At which strain along [001] under uniaxial stress does the volume per atom of NiPtMo (Imm2) come to 13.47 Å³, within 0.01 Å³? Calculations with PBEsol, carried out in VASP 6.6.1, are used to answer this. Only the settings -2, -1, 0, +1 and +2 % are available for the runs.

A first run is made at +2 %. It gives 13.57 Å³. With the value too high, the choice of the next setting follows from physics: stretching a crystal usually gives it more volume. The run at +1 % gives 13.52 Å³.

A linear estimate from the last two results places the target at about 0.0 %. The closest setting available, 0 %, gives 13.47 Å³. The result agrees with the target of 13.47 Å³ within the tolerance, so the search is complete after three runs.

For reference, all runs are collected in the following table in the sequence in which they were made.

```
strain (%)  volume per atom (Å³)
2                          13.57
1                          13.52
0                          13.47
```